Selection of a crystal by maximum zone-centre phonon frequency without LO shift from crystals that contain barium

The aim is to find which of 9 crystals that contain barium has a maximum zone-centre phonon frequency without LO shift of 848.1 cm⁻¹, within 20.0 cm⁻¹. The maximum zone-centre phonon frequency without LO shift is calculated with r2SCAN in the unnamed plane-wave code, one candidate at a time. Each candidate's mean atomic mass is already available, as listed below.

\begin{tabular}{lrr}
\hline
candidate & structure & mean atomic mass (u) \\
\hline
BaLiAgGeSe4 & I-4 & 80.08 \\
Ba2TaFeO6 & Fm-3m & 60.74 \\
BaTiO3 & P2\_1/m & 46.64 \\
BaCaZr2O6 & Fm-3m & 45.59 \\
BaSrHfTiO6 & F-43m & 54.73 \\
BaCaHfTiO6 & F-43m & 49.98 \\
BaZn2As2 & I4/mmm & 83.59 \\
Ba3Nb2ZnO9 & P-3m1 & 53.81 \\
BaSrO4 & Cmmm & 48.16 \\
\hline
\end{tabular}

Among crystals that contain barium, a higher mean atomic mass has mostly gone with a lower maximum zone-centre phonon frequency without LO shift in earlier results. The search uses this as a guide.

1. We start with BaTiO3, which gives 820.3 cm⁻¹.
2. This is too low, so a crystal with a lower mean atomic mass is next: BaCaZr2O6, at 45.59 u. It gives 843.6 cm⁻¹.

This is within tolerance of the target, 848.1 cm⁻¹, so this crystal is the one sought. The search took two runs.